The isotropic strain is sought at which the volume per atom of C (diamond) reaches 4.79 Å³, within 0.07 Å³. This is answered by calculations with PBE in the unnamed plane-wave code. Calculations can be carried out at -5.36, -1.7, 0 and +3.17 %, and at no other settings.

At −1.7 %, a first value of 5.41 Å³ is obtained.

−5.36 % is chosen next. The reason is that the current value is too high and a stretched lattice has more volume per atom. The run at −5.36 % gives 4.83 Å³. With this, the tolerance is met after two runs. No further runs are made.